## Finding the shear strain between [11-20] and [1-100] that gives BN (P6_3/mmc) a chosen minimum direct gap

The aim here is to find the shear strain between [11-20] and [1-100] at which the minimum direct gap of BN (P6_3/mmc) reaches 4.47 eV, to within 0.01 eV. This was done with calculations using rev-vdW-DF2 in Quantum ESPRESSO 7.5. For this part of the report, the only settings that could be modelled were 0, +2.25, +4.5 and +6.75 %.

Starting at 0 % gives a value of 4.57 eV. The first run used the setting at one end of the available range, and the value it gave was too high. This meant that only the settings on one side of it were left to try, so the next run used +4.5 %, which gave 4.47 eV. As this falls within the tolerance, no further runs were needed.